The task is to tune the pressure for K3Sb (P6_3/mmc) until its band gap is 1.11 eV, give or take 0.02 eV. Each run is an HSE06@PBE calculation in GPAW. Geometry: relaxed with r2SCAN before the calculations shown here. Runs are possible only at 0, 1, 2 and 4 GPa.

First run: 0 GPa. Result: 0.98 eV. As the first run was made at an end of the range and fell short, there is just one direction left to explore. Trying 2 GPa gives 1.22 eV. The last two runs define a straight line. It meets the target at roughly 1.1 GPa. At 1 GPa, the nearest setting, we get 1.11 eV. This is within the tolerance. The search ends after three runs.

All runs so far are collected in the table below, in order.

| pressure (GPa) | band gap (eV) |
|---|---|
| 0 | 0.98 |
| 2 | 1.22 |
| 1 | 1.11 |